### Search over pressure for a target change in volume per atom of ZnSb (Pbca)

Goal: the pressure at which the change in volume per atom of ZnSb (Pbca) reaches −8.8 %, within 0.3 %. Calculations use LDA in SIESTA. Calculations can be done for 2, 4, 6 and 8 GPa and for no other settings.

The first run is at 6 GPa. It gives −6.9 %. The value lies above the target. A second run at 2 GPa should show the direction. It gives −2.6 %. A straight line through the last two runs reaches the target at about 7.8 GPa. The nearest available setting is 8 GPa. It gives −8.7 %. The target was −8.8 %. This result is within the tolerance. No further runs are needed.